**Finding the biaxial strain in the (001) plane that gives Ti3VO8 (Cm) a chosen strain normal to the plane**

Aim: find the biaxial strain in the (001) plane at which Ti3VO8 (Cm) has a strain normal to the plane of 1.270 %, within 0.100 %. Method: MACE-MPA-0, run in MACE. Calculations are limited to -1, -0.5, +0.5 and +1 %.

At -0.5 %, the first calculation gives 0.527 %.

So far the result is too low. It is known that a crystal that is stretched in a plane usually gets thinner across it. The search therefore moves to -1 %, which gives 1.252 %.

That meets the target of 1.270 % within the tolerance, so no further runs are needed.